### Effect of pressure on the density of Ge2C3 (R-3m), with a target value in view

At which pressure does the density of Ge2C3 (R-3m) reach 5.28 g/cm³, within 0.01 g/cm³? I answer this with rVV10 calculations in the unnamed code. Runs are available at 0, 1.5, 3 and 4.5 GPa and at no other settings.

My first run is at 0 GPa. It gives 5.19 g/cm³. My current result is too low, and pressure raises the density. I therefore chose 3 GPa and obtained 5.35 g/cm³. Drawing a straight line through the last two results puts the target near 1.7 GPa. At 1.5 GPa, the nearest setting, I obtain 5.27 g/cm³. That meets the target: at 1.5 GPa, the value is 5.27 g/cm³, after three runs.